Which biaxial strain in the (001) plane gives KTaO3 (cubic perovskite) the band gap we want?

We want to know at which biaxial strain in the (001) plane the band gap of KTaO3 (cubic perovskite) comes to 3.519 eV, allowing 0.010 eV either way. G0W0@LDA calculations in ABINIT 10.8.3 will tell us. For the geometry, we used structures that had already been relaxed with PBEsol. The available runs cover -1.6, -0.8, 0, +0.8 and +1.6 %, and no other settings.

At 0 %, the first calculation gives 3.584 eV. That is too high. One run does not show which way to go, so the second run is at +0.8 %. It gives 3.516 eV. This lies within the tolerance of the target, so no further runs are needed. By interpolation, the setting for exactly 3.519 eV is about +0.765 %.